The aim was to find the share of Si replaced by Sn at which the lattice parameter c of ZnSiO3 (R-3) reached 13.7570 Å, within 0.0050 Å. This was determined by calculations with rigid-ion Morse in LAMMPS. No settings other than 0, 7.14, 12.5 and 25 % could be used for the runs.

Starting at 12.5 %, the calculation gave a value of 13.7317 Å.
This was lower than the target. A single result did not show in which direction to move, so the calculation was repeated at 0 %, which gave 13.6566 Å.
The change had been in the wrong direction, so a run at 25 %, on the other side, followed and gave 13.7560 Å.
As this was within the tolerance, the search stopped at that point.